**Search for a given ionisation energy among films with (11-20) faces**

Which of 8 films with (11-20) faces has an ionisation energy of 5.80 eV, within 0.05 eV? Candidates are calculated one after another with vdW-DF in SIESTA 5.4.2. The geometries used here come from an earlier relaxation with PBEsol.

Below, the band gap of each candidate is given as found in earlier calculations.

```
candidate        crystal structure                    film  band gap (eV)
B2PN(11-20)                    R3m                   5.8 Å           1.29
MgAlGaO4(11-20)                R3m                   7.9 Å           2.58
NaInSe2(11-20)                R-3m                   6.0 Å           0.93
AlGaPN(11-20)                    –   8 Å, N at the surface           0.22
GaAlP2(11-20)                    –   8 Å, P at the surface           1.45
AlGaSbP(11-20)                   –  8 Å, Sb at the surface           0.26
MgZn3O4(11-20)                P3m1                   6.5 Å           2.14
AlGaO3(11-20)                  R3c                   4.9 Å           2.07
```

Among films with (11-20) faces, a larger band gap has mostly gone with a higher ionisation energy in earlier results, and the search uses this to choose.

1. The search opens with B2PN(11-20), whose ionisation energy comes out as 5.51 eV.
2. With the result too low, GaAlP2(11-20) is chosen for its larger band gap of 1.45 eV. It returns 5.63 eV.
3. The value is below the target. A candidate with a larger band gap, MgZn3O4(11-20) at 2.14 eV, gives 5.78 eV.

This is the crystal the search was looking for, found after three runs.